Screening crystals of two elements for a target degree of spin polarisation near the Fermi level

Among 14 crystals of two elements, one with a degree of spin polarisation near the Fermi level of 63.06 % within 1.00 % is sought. PBE calculations in SIESTA, one candidate at a time.

Each candidate's volume per atom is already known from earlier calculations:

| candidate | volume per atom (Å³) |
|---|---|
| FePd (R-3m) | 13.92 |
| FeCo3 (C2/m) | 11.14 |
| FeCo5 (P-3m1) | 11.08 |
| Fe3Ag (Cu3Au type) | 13.40 |
| In2Co3 (R-3m) | 15.45 |
| Co3Ir (Cu3Au type) | 11.95 |
| CoAg3 (P-6m2) | 16.31 |
| Ag3Mo (Fm-3m) | 17.28 |
| Fe2Pt (CdI2 type) | 13.60 |
| CrIr3 (Cu3Au type) | 13.89 |
| CoCu3 (Cu3Au type) | 11.73 |
| TiSi2 (fluorite) | 17.67 |
| CoCu2 (CdI2 type) | 11.56 |
| VO2 (I4_1/amd) | 11.01 |

The search is guided by earlier results for crystals of two elements: where the volume per atom is larger, the degree of spin polarisation near the Fermi level is mostly lower.

Candidate 1 is Fe3Ag, with a degree of spin polarisation near the Fermi level of 71.83 %.

Above the target, so a larger volume per atom is tried next. FePd, at 13.92 Å³, gives 70.79 %.

The result is too high, which points to a larger volume per atom. The next candidate is therefore In2Co3, with a volume per atom of 15.45 Å³, and it gives 62.52 %.

Close enough to 63.06 %, so this is the crystal sought.